Task: find which of 9 crystals that contain cobalt has a degree of spin polarisation near the Fermi level of 38 %, within 2 %. The degree of spin polarisation near the Fermi level is calculated for one candidate at a time, with PBE+U in GPAW. All geometries come from a prior relaxation with PBEsol.

The mean atomic mass of each candidate is already known:

| candidate | structure | mean atomic mass (u) |
|---|---|---|
| Sr2MnCoO6 | P4/mmm | 38.5 |
| CdCoO3 | P4/mmm | 43.9 |
| MgCoO3 | cubic perovskite | 26.2 |
| Y2Co2S3O3 | P-4m2 | 44.0 |
| ZnCoSeO | P3m1 | 54.8 |
| CaLaCo2O6 | Fm-3m | 39.3 |
| Li2MnCoO4 | I-4m2 | 24.0 |
| SrCoCO2 | P4/mmm | 38.1 |
| La2VCoS6 | P4/mmm | 58.0 |

Earlier results on crystals that contain cobalt are used here. In that group, the degree of spin polarisation near the Fermi level is mostly lower where the mean atomic mass is higher.

Run 1 is CaLaCo2O6. The degree of spin polarisation near the Fermi level comes out at 82 %. Too high. We choose La2VCoS6, with a higher mean atomic mass of 58.0 u. It gives 34 %. A straight line through the last two results puts the target at a mean atomic mass of about 56.4 u. Of those left, ZnCoSeO comes nearest (54.8 u). It gives 44 %. Summary after three runs: the wanted crystal should have a mean atomic mass from 54.8 u to 58.0 u. This estimate comes from the results and the search rule. No remaining candidate fits the interval. The best result was 34 %, for La2VCoS6.